## Search over strain along [001] under uniaxial stress for a target uniaxial stress of InAs (zinc blende)

Which strain along [001] under uniaxial stress gives InAs (zinc blende) a uniaxial stress of 0.55 GPa, to within 0.05 GPa? This is determined by calculations with GFN1-xTB in tblite. No settings other than -2, -1, +1 and +2 % can be run.

Starting at -1 % gives -0.23 GPa.

Value too low. The correction follows from the fact that more stretching needs more tensile stress, so +1 % is run next and gives 0.25 GPa.

From the last two runs, a linear estimate gives roughly +2.2 %. The closest setting that can be used is +2 %. It yields 0.55 GPa.

This is within the tolerance, and the search ends after three runs.